Which of 11 crystals that contain chlorine has a minimum direct gap of 8.0 eV, within 0.2 eV? The minimum direct gap is calculated for one candidate at a time with GLLB-SC in GPAW. Before these calculations, the structures were relaxed with a different method, PBE. The table below gives the mean atomic mass of every candidate, which is known in advance.

| candidate | mean atomic mass (u) |
|---|---|
| BaSbCl (Cc) | 98 |
| Na2LiBr2Cl (P3m1) | 41 |
| Cs2BaPbCl6 (P4/mmm) | 82 |
| In2Ag4BrCl5 (P3m1) | 77 |
| Cs2LiYCl6 (Fm-3m) | 57 |
| Na2BrCl (R-3m) | 40 |
| LiCl (rock salt) | 21 |
| CuCl (wurtzite) | 49 |
| PbCl2 (rutile) | 93 |
| Tl3BrCl2 (P-6m2) | 127 |
| PbBrCl (P4/nmm) | 108 |

The choice is guided by a trend seen in earlier results for crystals that contain chlorine: those with a higher mean atomic mass mostly show a smaller minimum direct gap.

Starting with CuCl, the minimum direct gap comes out at 2.5 eV.

Too low, so Na2BrCl is tried next, with a lower mean atomic mass of 40 u. Its result is 8.0 eV.

With this result the target is met, and the search among the crystals is complete.